Among 12 crystals that contain aluminium, a crystal is sought whose formation energy is −1.972 eV/atom ± 0.100 eV/atom. Candidates are calculated one by one with SevenNet-0+D3(BJ) in SevenNet.

The mean nearest-neighbour distance of each candidate is known from earlier calculations and is listed below.

| candidate | structure | mean nearest-neighbour distance (Å) |
|---|---|---|
| MgAlInO4 | Imma | 1.9880 |
| AlGaO3 | Cc | 1.7490 |
| AlHgAsSe | R3m | 2.4616 |
| AlGaIn2P4 | R3m | 2.4154 |
| Ba2NbAlO6 | Fm-3m | 2.1548 |
| AlGaIn2S6 | P-6m2 | 2.4314 |
| AlIn6As6P | Cm | 2.5645 |
| Sc4AlN5 | C2/m | 2.1647 |
| NbAlO4 | P-4m2 | 1.9238 |
| Al3BiO6 | R3 | 1.9239 |
| YScAl2O6 | I-42m | 1.9468 |
| Al2GaTl3TeSe5 | Cm | 2.5098 |

For crystals that contain aluminium, earlier results indicate that the formation energy is mostly higher where the mean nearest-neighbour distance is larger. The search uses this as a guide.

The first run, on Al3BiO6, yields −2.570 eV/atom. Since the value lies below the target, MgAlInO4 is chosen for its larger mean nearest-neighbour distance of 1.9880 Å. It yields −2.468 eV/atom. The result falls short of the target. The next candidate has a larger mean nearest-neighbour distance: Sc4AlN5 (2.1647 Å), giving −1.939 eV/atom. This crystal is the one sought, and the search ends after three runs.